Among 9 crystals of two elements, I wanted one with a density of 4.955 g/cm³, to within 0.300 g/cm³. The density was calculated with PET-OMAD-S in UPET for one candidate at a time. The candidates, with their known mean atomic mass:

| candidate | mean atomic mass (u) |
|---|---|
| SnO2 (P6_422) | 50 |
| HfH2 (I4/mmm) | 60 |
| PdF4 (I4_1md) | 36 |
| AlCu (Pmmn) | 45 |
| La2O3 (R-3) | 65 |
| WSe3 (ReO3 type) | 105 |
| YSi2 (P6/mmm) | 48 |
| ZnO (P6_3mc) | 41 |
| NiIr3 (P-6m2) | 159 |

Among crystals of two elements, a higher mean atomic mass has mostly gone with a higher density in earlier results, so I let that guide which candidate to try.

1. The first candidate is La2O3, and its density comes out as 5.727 g/cm³.
2. Above the target, so I went to a lower mean atomic mass. HfH2 (60 u) gives 11.777 g/cm³.
3. For HfH2 the value went the wrong way despite its mean atomic mass. The rule of thumb does not hold every time, and I carried on. Since the result is above the target, I picked ZnO, with a lower mean atomic mass of 41 u. Its result is 5.726 g/cm³.
4. Drawing a straight line through the last two results points to a mean atomic mass near 39 u. I ran PdF4, with 36 u, and got 4.745 g/cm³.

That matches the target of 4.955 g/cm³ within the tolerance, so this crystal is the one, found after four runs.